Calculations with PET-OMAD-S in UPET 0.3.1, one candidate at a time, look for an elastic constant C44 of 14 GPa within 2 GPa among 10 crystals with the bcc structure.

Each candidate's mean nearest-neighbour distance is already known from earlier calculations:

| candidate | mean nearest-neighbour distance (Å) |
|---|---|
| Sr | 4.048 |
| Li | 2.973 |
| K | 4.509 |
| Mo | 2.711 |
| Rb | 4.787 |
| Mg | 3.076 |
| Au | 2.804 |
| Zr | 3.047 |
| In | 3.226 |
| Na | 3.611 |

For crystals with the bcc structure, earlier results link a larger mean nearest-neighbour distance mostly to a lower elastic constant C44. The choice of candidates follows this.

The first candidate, Zr, gives 20 GPa.

Above the target, so a larger mean nearest-neighbour distance is tried next. In, at 3.226 Å, gives 13 GPa.

Close enough to 14 GPa, so this is the crystal sought.